### Screening crystals that contain gallium for a specified elastic constant C33

To find which of 14 crystals that contain gallium reaches an elastic constant C33 of 118.02 GPa within 10.00 GPa, the elastic constant C33 is calculated for one candidate after another with PBEsol in VASP 6.6.1.

Previously calculated formation energy for each candidate:

| candidate | formation energy (eV/atom) |
|---|---|
| TaGa3 (I4/mmm) | −0.225 |
| Al3GaSb2As2 (R3m) | −0.207 |
| ZrZn2Ga (P4/mmm) | −0.460 |
| GaInAg2S4 (I-42m) | −0.460 |
| GaAlN2 (R3m) | −1.055 |
| AlGa4N5 (I-4) | −0.796 |
| La2Al3Ga3Pd4 (P6/mmm) | −0.825 |
| Ga2HgS4 (I-4) | −0.576 |
| Zr2GaSb3 (P-4m2) | −0.652 |
| ScAl2GaN4 (P3m1) | −1.292 |
| SrGa2 (P6/mmm) | −0.520 |
| AlGaO3 (R-3) | −2.550 |
| GaTlAsP (R3m) | −0.052 |
| Al4GaAs3N2 (I-4m2) | −0.419 |

Trend from earlier results, limited to crystals that contain gallium: higher formation energy, mostly lower elastic constant C33. Candidates are picked accordingly.

Starting with Al4GaAs3N2 gives an elastic constant C33 of 135.39 GPa.

The value is above the target, so TaGa3 comes next. Its formation energy, −0.225 eV/atom, is higher, and its result is 264.63 GPa.

With TaGa3, the result went the wrong way, so the formation energy is not all that counts. The search goes on from here. Since the value is above the target, a candidate with a higher formation energy follows: GaTlAsP, at −0.052 eV/atom. Result: 120.88 GPa.

The target value 118.02 GPa is met by this crystal, and the search stops.